Find, with PET-OMAD-S in UPET, the strain along [001] under uniaxial stress that gives SrAgSF (P4/nmm) a mean nearest-neighbour distance of 2.5472 Å within 0.0007 Å. The search is restricted to the settings -3.6, -2.4, -1.2 and 0 %.

The run at 0 % comes out at 2.5528 Å. The current value is too high. As stretching a crystal usually moves its atoms apart, -1.2 % is the setting to try next. It gives 2.5492 Å. A straight line through the last two runs reaches the target near -1.9 %. The nearest available setting, -2.4 %, gives 2.5455 Å. The search ends without a match. The results for -2.4 % and -1.2 % enclose 2.5472 Å, yet both miss the tolerance, -2.4 % being closer with 2.5455 Å. A straight line gives about -1.8 %.